This search looks for the biaxial strain in the (001) plane that gives Ge3As4 (I-43d) a strain normal to the plane of 2.5 %, allowing 0.3 %. All runs are done in SevenNet with SevenNet-l3i5+D3(BJ). The settings at which a run can be performed are -1.6, -0.8, +0.8 and +1.6 %, and no intermediate values are available.

The first run, at +1.6 %, gives -3.2 %.

With the result too low, the search turns to the side indicated by physics: a crystal that is stretched in a plane usually gets thinner across it. Accordingly, -0.8 % is run next and returns 1.3 %.

By a linear estimate through the last two points, the target lies at about -1.44 %. The next run uses -1.6 % and yields 2.5 %.

The value is within the tolerance. The search ends.